Effect of strain along [0001] under uniaxial stress on the density of SiC (P6_3mc)

At what strain along [0001] under uniaxial stress does the density of SiC (P6_3mc) come to 3.30 g/cm³, within 0.01 g/cm³? Calculations with r2SCAN in the unnamed code answer this. The computed data cover only the settings -4.5, -3, -1.5 and 0 %.

Run one, at 0 %, gives 3.22 g/cm³. The value so far is too low. Since stretching a crystal usually lowers its density, the next run uses −1.5 %, which gives 3.26 g/cm³. A linear estimate places the target at about −3.0 %. The run at the nearest setting, −3 %, yields 3.30 g/cm³. This is within the tolerance of the target, and the search ends.